Aim: find the strain along [110] under uniaxial stress at which Li2MnFeO4 (I-4m2) has a uniaxial stress of -4.9 GPa, within 0.4 GPa. The runs use PET-OMat-S in UPET. The set-up allows -2, -1, +1 and +2 % only, so any answer has to come from one of these.

A first calculation at -1 % comes out at -2.4 GPa.

-2 % was chosen next because more stretching needs more tensile stress and the last value was too high. It comes out at -4.7 GPa. That is within the tolerance of the target, so the search stops here after two runs.